# Ba2ZrTiO6 (P4/mmm): choice of biaxial strain in the (110) plane for a target volume per atom

Question: which biaxial strain in the (110) plane brings the volume per atom of Ba2ZrTiO6 (P4/mmm) to 14.23 Å³, within 0.04 Å³? Method: r2SCAN in VASP. Runs are available only at -2, -1, 0, +1 and +2 %.

The search starts at 0 %. The result there is 13.81 Å³.

A value that is too low calls for a change of setting. It is known that stretching a crystal usually gives it more volume. This points to +2 %. With +2 %, the value is 14.20 Å³.

That is within the allowed distance from 14.23 Å³. The search is complete.